Calculations with TASK in VASP 6.6.1 are made one candidate at a time, to find which of 10 crystals that contain tin has a band gap of 2.35 eV, within 0.10 eV. The atoms sit where a prior relaxation with HSE06 placed them.

The table below lists the mean atomic mass of each candidate, known beforehand.

```json
[
  {"candidate": "SnO2 (rutile)", "mean atomic mass (u)": 50.24},
  {"candidate": "Si5SnN8 (Pm)", "mean atomic mass (u)": 26.51},
  {"candidate": "BaSnO3 (cubic perovskite)", "mean atomic mass (u)": 60.81},
  {"candidate": "Si3Sn3N8 (Pm)", "mean atomic mass (u)": 39.46},
  {"candidate": "MgSnPbSe3 (P3m1)", "mean atomic mass (u)": 97.85},
  {"candidate": "SnO2 (fluorite)", "mean atomic mass (u)": 50.24},
  {"candidate": "Ba2SnO4 (I4/mmm)", "mean atomic mass (u)": 65.34},
  {"candidate": "ZnAg2SnS4 (I-4)", "mean atomic mass (u)": 66.01},
  {"candidate": "Ti2SnPbO6 (I4mm)", "mean atomic mass (u)": 51.76},
  {"candidate": "ZrSnO4 (I4_1md)", "mean atomic mass (u)": 45.66}
]
```

Among crystals that contain tin, a higher mean atomic mass has mostly gone together with a smaller band gap in earlier results, and that pattern guides the search. To begin, Si3Sn3N8 is calculated. Its band gap is 2.82 eV. Above the target, then. Next in line is ZrSnO4, chosen for its higher mean atomic mass of 45.66 u, and it gives 4.04 eV. Here ZrSnO4 goes the wrong way, which shows that mean atomic mass is not the whole story. The search continues. Since the value is above the target, ZnAg2SnS4 follows, its mean atomic mass of 66.01 u being higher. It returns 1.66 eV. The last two points suggest, along a straight line, a mean atomic mass near 60.11 u. Among those left, BaSnO3 is closest at 60.81 u, and its result is 2.41 eV. This crystal fits, and the search ends here.